The aim is to find the biaxial strain in the (100) plane at which WMoSe2S2 (Cm) has a band gap of 0.59 eV, to within 0.01 eV. Each trial setting is calculated with PBE+rVV10L using VASP. The atomic positions and cell shapes had already been relaxed with PBE+D3(BJ), not with the method used for these calculations. Runs are available at -1, -0.5, 0, +0.5 and +1 % and at no other settings.

At -1 %, the starting point, the calculation yields 0.76 eV. With the first run at a limit of the range and its value too high, the remaining choices all lie on one side. The run at -0.5 % yields 0.74 eV. The last step went the right way but not far enough, so the next run is at +0.5 %, further on. It gives 0.68 eV. The result moved the right way but is still short of the target, so we go on to +1 %, which gives 0.60 eV. This is within the tolerance, so the search is complete.